Task: find the pressure at which Ca2OF2 (Cmmm) has a minimum direct gap of 3.273 eV ± 0.007 eV, using LDA in FLEUR. The calculations use structures relaxed previously with r2SCAN. The available settings are 0, 1.5, 3 and 4.5 GPa, and no others.

The first run, at 0 GPa, gives 3.139 eV.
An extreme setting was tried first. Its result falls short of the target, which leaves settings on one side only. Next: 3 GPa, with 3.251 eV.
The value moved toward the target without reaching it. Going further, to 4.5 GPa, gives 3.275 eV.
The result is close enough to 3.273 eV, and the search ends here.